### Ga2TeSe (P-6m2): finding the right biaxial strain in the (0001) plane for a target in-plane stress

Looking for the biaxial strain in the (0001) plane that puts the in-plane stress of Ga2TeSe (P-6m2) at 2.11 GPa to within 0.20 GPa, using LDA calculations in CP2K. The available settings are limited to -2.4, -1.2, +1.2 and +2.4 %, and the answer must be sought among these.

First run at −1.2 %: −1.27 GPa. +1.2 % is the next setting to try, since the current value is too low and more stretching needs more tensile stress. It comes out at 1.08 GPa.

Going by a linear estimate, about +2.3 %. The nearest setting is +2.4 %, giving 2.14 GPa. That is within the tolerance, so the search stops here after three runs.

All runs so far, in the order we ran them:

| strain (%) | in-plane stress (GPa) |
|---|---|
| −1.2 | −1.27 |
| 1.2 | 1.08 |
| 2.4 | 2.14 |